We look for the share of Mn replaced by V that brings the volume per atom of Mn2InB2 (Cmmm) to 10.62 Å³ (tolerance 0.04 Å³), calculating with PBEsol in VASP. Keep in mind that runs are restricted to 0, 25, 50 and 100 %.

We start at 0 % and get 10.19 Å³. Too low on the first run, at the edge of the range. Only one direction is left to search. With 50 %, the result is 10.69 Å³. The target lies between the results at 0 % and 50 %, so the next run is at 25 %. It gives 10.50 Å³. No available setting hits 10.62 Å³. It lies between the results of the neighbouring settings 25 % and 50 %, and both miss the tolerance. Closest is 50 % at 10.69 Å³. By linear interpolation, the target would be reached at about 41 %.